**Selection of a crystal with a target net spin moment per atom from crystals that contain vanadium**

Calculations with PBEsol in PySCF were performed for one candidate at a time, in order to identify among 9 crystals that contain vanadium one whose net spin moment per atom is 0.422 μB, within 0.020 μB.

Earlier calculations have provided the density of states near the Fermi level for each candidate. These values are given below.

| candidate | DOS within 0.2 eV of the Fermi level (states/eV per atom) |
|---|---|
| LiLaVAs2 (Pmmm) | 0.589 |
| VSn2 (P6_422) | 0.637 |
| Ba2NbVO6 (P4/mmm) | 0.283 |
| Ba2VSbO6 (P4/mmm) | 0.268 |
| NbVO4 (Cmmm) | 0.553 |
| Ba2TaVO6 (P4/mmm) | 0.266 |
| V2SbTe (P-6m2) | 0.726 |
| NdVO3 (cubic perovskite) | 1.321 |
| VZn4N4 (P-43m) | 0.357 |

In the search, use was made of the tendency, seen in earlier results for crystals that contain vanadium, of a higher density of states near the Fermi level to go mostly with a larger net spin moment per atom.

First, NbVO4 was calculated, yielding a net spin moment per atom of 0.301 μB. A crystal with a higher density of states near the Fermi level was needed after this low value, and V2SbTe, at 0.726 states/eV per atom, was calculated, giving 0.856 μB. Drawing a straight line through the last two results gives a density of states near the Fermi level of about 0.591 states/eV per atom. Calculation of LiLaVAs2, the nearest remaining candidate at 0.589 states/eV per atom, yielded 0.436 μB. This crystal was therefore identified as the one sought, after three runs.